Which of 11 crystals of space group P3m1 has an effective electron mass of 0.36 mₑ, within 0.01 mₑ? To find out, I calculated the effective electron mass for one candidate at a time. I used PBE in CP2K 2026.2. These calculations start from structures that had already been relaxed with PBE+D3(BJ). The table below lists the band gap of each candidate. These values come from earlier calculations.

```
candidate  band gap (eV)
HfSnS4              1.05
YAlO3               2.84
W4Se3S5             0.63
LuAlO3              2.72
W4TeSe7             0.68
W3MoSeS7            0.69
Sn5SeS9             0.72
HfSeS               0.62
W4Se7S              0.74
MoSnTeO8            1.57
SnTeSeO8            1.02
```

We use a trend to guide the search. For crystals of space group P3m1, earlier results link a larger band gap to a smaller effective electron mass in most cases. First, MoSnTeO8 is calculated. The result is 0.49 mₑ. This result is too high. So the next candidate should have a larger band gap. I chose LuAlO3, with a band gap of 2.72 eV. It gives 0.36 mₑ. The target of 0.36 mₑ is met within the tolerance. The search over crystals took two runs.